At which pressure does the bulk modulus of Cd (hcp) come to 74 GPa, within 1 GPa? Calculations with PBEsol, run in Quantum ESPRESSO 7.5, are used to settle this. Runs are possible only at the following settings: 0, 1, 2 and 3 GPa.

The initial run is made at 0 GPa and returns 56 GPa.

With the starting setting at the edge of what is available and its result below the target, the search can only proceed in one direction. It moves to 1 GPa, where the calculation returns 62 GPa.

A linear estimate based on the last two runs gives about 3.0 GPa, and the run at the nearest available setting, 3 GPa, results in 73 GPa.

Since the result falls inside the tolerance, the search is complete after three runs.

The following table gathers the runs from the preceding steps, kept in the order in which they were made.

| pressure (GPa) | bulk modulus (GPa) |
|---|---|
| 0 | 56 |
| 1 | 62 |
| 3 | 73 |